This example asks at which biaxial strain in the (001) plane the mean nearest-neighbour distance of NaNiSe2 (C2/c) equals 2.462 Å, to within 0.001 Å. We answer it by calculations in VASP 6.6.1 with PBEsol. Calculations are available only at the following settings: -2, -1, 0, +1 and +2 %.

At −1 %, the first calculation gives 2.469 Å.

The value so far is too high. Since stretching a crystal usually moves its atoms apart, the next setting should lie on the side this indicates, so we try −2 %. It gives 2.462 Å. This lies close enough to the target, and we stop here.